Finding the strain along [110] under uniaxial stress that gives NiPt2Ru (P4/mmm) a chosen mean nearest-neighbour distance

For NiPt2Ru (P4/mmm), the mean nearest-neighbour distance depends on the strain along [110] under uniaxial stress. The search seeks a mean nearest-neighbour distance of 2.639 Å, within 0.005 Å. The calculations use Quantum ESPRESSO with PBEsol. The possible settings are -3.6, -2.4, -1.2 and 0 %. Values between them were not calculated.

At 0 %, the first result is 2.669 Å. So far the value was too high. The search moved to -1.2 % because stretching a crystal usually moves its atoms apart. This run gave 2.637 Å. The value is within the tolerance of the target, so the search stopped. An interpolation between the runs places exactly 2.639 Å at about -1.13 %.